A search among crystals that contain sodium for a prescribed minimum direct gap

The question addressed is which of 14 crystals that contain sodium reaches a minimum direct gap of 2.3 eV, within 0.2 eV. The minimum direct gap is obtained candidate by candidate from PBE0@PBE calculations in GPAW. Structural relaxation was carried out beforehand with a different method, PBEsol. Known values of the mean atomic mass are listed for each candidate in the table below.

```
candidate          structure  mean atomic mass (u)
Na2O            antifluorite                    21
Na2PtCl6               Fm-3m                    50
BaNaHfBiO6             F-43m                    64
Na2Be2SbAs             P-6m2                    43
NaBiF6                   R-3                    43
Na5InSe2S2              P2_1                    45
NaLaZr2O6               Imm2                    44
NaNbO3      cubic perovskite                    33
NaBiSe2                 R-3m                    97
NaCl               rock salt                    29
NaClO4                  Cmcm                    20
Na2HCl                  R-3m                    21
Na2S            antifluorite                    26
Na2CdSe2                Ibam                    63
```

In earlier results for crystals that contain sodium, the crystals with a higher mean atomic mass mostly have a smaller minimum direct gap. The search makes use of this. The first calculation, for Na2PtCl6, gives 3.7 eV. This is too high, so a crystal with a higher mean atomic mass is taken next. The choice is BaNaHfBiO6, with a mean atomic mass of 64 u, and it gives 3.9 eV. For BaNaHfBiO6 the result departs from the target rather than approaching it. The mean atomic mass therefore cannot be the sole guide, and further candidates are examined. Since the result is too high, the search moves to a higher mean atomic mass. The candidate NaBiSe2, whose mean atomic mass is 97 u, gives 2.4 eV. It is thus the crystal that was sought, and the search ends here.